Task: find the strain along [001] under uniaxial stress at which the electronic permittivity of In2TeS (Pmn2_1) reaches 10.01, within 0.04. Calculations use r2SCAN+D4 in the unnamed plane-wave code. Before these calculations, the structures were relaxed with r2SCAN. The calculations cover -1, 0, +1 and +2 %. No other settings are available.

The first run is at 0 %. It gives 9.78. That is too low. One run does not show which way to go, so a second run is made at −1 %. It gives 9.52. A linear estimate puts the target near +0.9 %. The run at +1 %, the nearest available, gives 10.02. The result is close enough to 10.01. The search ends here, after three runs.

The runs above are summarized in the table below, oldest first.

```
strain (%)  electronic relative permittivity
0                                       9.78
−1                                      9.52
1                                      10.02
```